Calculations with SIESTA 5.4.2 at the LDA level are used to find the strain along [0001] under uniaxial stress at which WS2 (R3m) has an effective hole mass of 0.623 mₑ ± 0.005 mₑ. No runs are provided outside the set -1, 0, +1 and +2 %.

A first calculation at 0 % gives 0.595 mₑ.

Since the result falls short of the target and one run cannot show the trend, +2 % is tried next. Result: 0.654 mₑ.

Fitting a straight line to the last two results puts the target near +0.9 %. The run at +1 %, the closest available setting, gives 0.626 mₑ.

That lies within the tolerance, so no further runs are made.

The following table lists every run described above, in order of execution.

```
strain (%)  hole mass (mₑ)
0                    0.595
2                    0.654
1                    0.626
```